Which of the 11 crystals that contain lithium reaches an effective electron mass of 0.08 mₑ, within 0.01 mₑ? We answer this by calculating candidates one at a time with r2SCAN in GPAW. The crystal structures were relaxed beforehand with PBEsol, a different method from the one used for these values.

Earlier calculations already give the band gap for every candidate. These values are collected here.

```
candidate	structure	band gap (eV)
Li4Zn4AsP3	P-43m	1.295
Li5PO	F-43m	1.160
LiGaSiO4	C2/m	4.304
Li5SbO	F-43m	1.294
Li5BiO	F-43m	0.603
Li5AsO	F-43m	0.898
LiGaTe2	I-42d	2.045
Na7LiS4	P-43m	3.215
Li8Te3S	Pm-3m	2.831
Li2AlGaTe4	I-4	2.017
CsLiTa2O6	R3m	3.163
```

Earlier results for crystals that contain lithium show that those with a larger band gap mostly have a larger effective electron mass. We use this to guide the choice of candidates. Our first calculation was for CsLiTa2O6. Its effective electron mass is 0.73 mₑ. The result is above the target, which points to a crystal with a smaller band gap. Next is Li5BiO (0.603 eV), giving 0.08 mₑ. That matches the target of 0.08 mₑ within the tolerance, and the search ends after two runs.